## Finding the right biaxial strain in the (10-10) plane for the mean nearest-neighbour distance of GeSn2Se3 (P-3m1)

Our aim was to tune the biaxial strain in the (10-10) plane until the mean nearest-neighbour distance of GeSn2Se3 (P-3m1) came within 0.002 Å of 2.855 Å. All runs were done in UPET 0.3.1 with PET-OMAD-S. Our choice was restricted to the settings we could actually run, which were -3, -1.5, 0, +1.5 and +3 %.

The first run, at 0 %, gives 2.885 Å.
So far the value is too high. We know that stretching a crystal usually moves its atoms apart, so the next step was −1.5 %, which gave 2.870 Å.
From a straight line through the last two runs we expect the target at about −3.0 %. The nearest setting is −3 %, giving 2.855 Å.
This meets the target of 2.855 Å within the tolerance, which ends the search.